Among 8 crystals that contain molybdenum, one is sought whose shear modulus equals 82.4 GPa, to within 4.0 GPa. Candidates are calculated one after another with vdW-DF-cx, using SIESTA.

The table below lists the mean nearest-neighbour distance of every candidate, taken from earlier calculations.

| candidate | mean nearest-neighbour distance (Å) |
|---|---|
| ReMo2 (Fmmm) | 2.6980 |
| W2MoO9 (Cmmm) | 1.9093 |
| Zn6Mo (Fm-3m) | 2.6719 |
| NbMo2 (Fmmm) | 2.7127 |
| Cd6Mo (Fm-3m) | 2.9630 |
| HfMoN2 (P-6m2) | 2.1931 |
| TaMoTe4 (Pm) | 2.7593 |
| CoMo2 (Fmmm) | 2.5398 |

Earlier results for crystals that contain molybdenum show that those with a larger mean nearest-neighbour distance mostly have a lower shear modulus, and this tendency guides the choice of candidates.

Starting with Cd6Mo, the calculated shear modulus amounts to 39.5 GPa. Since the value falls short of the target, the search turns to a crystal with a smaller mean nearest-neighbour distance, namely CoMo2 (2.5398 Å). The result is 79.9 GPa. This crystal is therefore the one sought, and the search concludes.